The question here was which of the 9 crystals of space group P-6m2 reaches a bulk modulus of 105.16 GPa to within 1.00 GPa. I used PBE+D3(BJ) in the unnamed code and calculated the candidates one after the other. The table below lists the volume per atom of each candidate, taken from earlier calculations.

```
candidate   volume per atom (Å³)
WMoS2O2                    14.32
ReW3Se8                    19.72
NbReS4                     17.80
WMoSe4                     19.79
TaMoS4                     18.06
WMoO4                      11.49
WMoS4                      17.37
MoSnTe2Se2                 24.00
WMoTe4                     24.23
```

For crystals of space group P-6m2, earlier results suggest that the bulk modulus is mostly lower when the volume per atom is larger. I used this rule to pick candidates.

I started with TaMoS4, which gave 60.27 GPa.

To bring the result up, I went to WMoO4, which has a smaller volume per atom (11.49 Å³). Its result was 105.82 GPa.

I took this crystal as the answer, having made two runs.